Finding a crystal with a chosen surface energy among films that contain tungsten

There are 15 films that contain tungsten to choose from. We look for one with a surface energy of 1.667 J/m², within 0.080 J/m². The surface energy is calculated with PET-OMAD-S in UPET, one candidate at a time. The mean nearest-neighbour distance of each candidate was calculated earlier. The next table gives these values.

```
candidate        crystal structure    film  mean nearest-neighbour distance (Å)
TaWO4(010)                    Cmmm  10.6 Å                               1.9663
W2MoSi4Ge2(010)               Imm2  14.7 Å                               2.5842
W3Mo2(010)                    Fmmm   8.9 Å                               2.6520
Ta4WC5(100)                   I4/m   3.5 Å                               2.0834
NbWSi4(100)                   C2/m   4.0 Å                               2.5627
WMo6(001)                     C2/m   5.2 Å                               2.5211
Ru3W(0001)                P6_3/mmc   4.3 Å                               2.5074
TiWO4(100)                   I-4m2   7.8 Å                               1.8854
WMo3(110)                   P4/mmm   9.0 Å                               2.6367
WP(11-20)                  WC type   6.4 Å                               2.4133
TiWAsP(010)                   Imm2   9.9 Å                               2.4430
TaNbW2O8(010)                 Cmm2  10.5 Å                               1.9541
WMoSi4(100)                   C2/m   7.8 Å                               2.5427
NbWO4(100)                    Cmmm  14.1 Å                               1.9617
WN(10-10)                 wurtzite  10.0 Å                               2.0073
```

We know something about films that contain tungsten from earlier results. Their mean nearest-neighbour distance and surface energy mostly rise together. So a candidate with a larger mean nearest-neighbour distance likely has a higher surface energy.

1. First comes TiWO4(100). The calculated surface energy is 1.117 J/m².
2. The result is below the target. The next candidate should have a larger mean nearest-neighbour distance. We take Ta4WC5(100), whose mean nearest-neighbour distance is 2.0834 Å. It gives 2.507 J/m².
3. The last two results give a linear estimate. The target should lie at a mean nearest-neighbour distance of about 1.9637 Å. Among those left, NbWO4(100) is closest at 1.9617 Å. It yields 1.557 J/m².
4. By a straight line through the last two results, we need a mean nearest-neighbour distance of about 1.9758 Å. TaWO4(010) has 1.9663 Å, the nearest value left. Its result is 1.623 J/m².

The value agrees with 1.667 J/m² within the tolerance. So this crystal is the one we wanted.